**Selection of a crystal by maximum zone-centre phonon frequency without LO shift from crystals that contain gallium**

The aim was to find which of 15 crystals that contain gallium had a maximum zone-centre phonon frequency without LO shift of 426.3 cm⁻¹, within 20.0 cm⁻¹. The maximum zone-centre phonon frequency without LO shift was calculated for one candidate at a time with MACE-MPA-0 in MACE 0.3.16.

The mean nearest-neighbour distance of each candidate was known from earlier calculations and is listed below.

```
candidate   structure  mean nearest-neighbour distance (Å)
La2GaInNi8      P-6m2                               2.5366
Ga3Au            Amm2                               2.7300
LaGaInNi         Cmmm                               2.6840
AlGaSbP            Pm                               2.4491
Ti2AlGa3O9      P-3m1                               1.9377
GaIn2Sb3         P3m1                               2.7758
La2AlGaSe6     P4/mmm                               2.6677
Ba3GaO          Pm-3m                               2.9616
Ga2In5N7          R3m                               2.0851
GaAgO2          I-42d                               2.0100
Al2Ga2Pd7       P-6m2                               2.5776
Al7GaAg4          R3m                               2.6473
GaInAsN            Pm                               2.1898
Ti4AlGa3         Pmmm                               2.8039
Mn2AlGaPb2       P4mm                               2.7040
```

Among crystals that contain gallium, a larger mean nearest-neighbour distance had mostly gone with a lower maximum zone-centre phonon frequency without LO shift in earlier results. The search used this as a guide, within crystals that contain gallium only.

The search began with Al2Ga2Pd7, which gave 302.8 cm⁻¹.

Too low. A smaller mean nearest-neighbour distance was sought, and AlGaSbP, at 2.4491 Å, gave 401.4 cm⁻¹.

Since the value fell short of the target, GaInAsN was chosen for its smaller mean nearest-neighbour distance of 2.1898 Å. Its result was 511.2 cm⁻¹.

The search, aimed at 426.3 cm⁻¹, stopped with no candidate left to try in the indicated range. The data collected and the rule guiding the search put the mean nearest-neighbour distance of the wanted crystal between 2.1898 Å and 2.4491 Å. The closest value obtained was 401.4 cm⁻¹, for AlGaSbP.